Using r2SCAN+D3(BJ) in the unnamed code, we look for the pressure that brings the minimum direct gap of H4C8N (P-1) to 1.441 eV, within 0.010 eV. Keep in mind, though, that runs are possible at 0, 0.5, 1, 1.5 and 2 GPa and nowhere in between.

Our opening run at 0 GPa yields 1.605 eV.

The first run lay at the limit of the available settings, and its value is too high. Of the settings left, 0.5 GPa is taken next. The result is 1.540 eV.

The step was in the right direction but too small. At 1 GPa, further on, we get 1.490 eV.

The linear estimate from the last two runs is about 1.49 GPa. We take 1.5 GPa, as close as we can get, which gives 1.445 eV.

This lands close enough to 1.441 eV, so we are done after four runs.

Putting it all in one place, the table shows the runs from above in the same order as they were carried out.

```
pressure (GPa)  minimum direct gap (eV)
0                                 1.605
0.5                               1.540
1                                 1.490
1.5                               1.445
```